Let us ask at what thickness of a film with (0001) faces the band gap of Al2O3 (R-3c) equals 4.998 eV, allowing a tolerance of 0.030 eV. The answer comes from calculations with PBE, made in SIESTA 5.4.2. All crystal structures were first relaxed with a different method, namely PBEsol, and then used in these calculations. For this question the available settings are 4.3, 8.7, 13 and 17.4 Å, and the answer must be drawn from among them.

We begin at 13 Å and obtain 5.070 eV. Since the value is too high and a single run gives no direction, a further run follows at 8.7 Å. It gives 5.002 eV. The result meets the target of 4.998 eV within the tolerance, which ends the search after two runs.